This entry searches for the share of Se replaced by S at which the lattice parameter b of Pb2TeSe (Pmmm) is 6.362 Å, allowing 0.005 Å. r2SCAN calculations in the unnamed plane-wave code supply the values. Runs are possible only at the following settings: 0, 33.3, 66.7 and 100 %.

I start at 66.7 %, which gives 6.347 Å. The value is too low, but one point does not show the direction. I try 100 % next, which gives 6.327 Å. A linear estimate from the last two points puts the target near 42 %. I run at 33.3 %, the closest setting, and get 6.370 Å. The search ends without a match. The target of 6.362 Å lies between the results of 33.3 % and 66.7 %, which are neighbours among the available settings, yet both fall outside the tolerance. 33.3 % comes closest, at 6.370 Å. Interpolating linearly between the two gives about 45 % for the target.

Below is the full list of these runs, in the order in which they were run.

```json
[
  {"share replaced (%)": 66.7, "b (Å)": 6.347},
  {"share replaced (%)": 100, "b (Å)": 6.327},
  {"share replaced (%)": 33.3, "b (Å)": 6.370}
]
```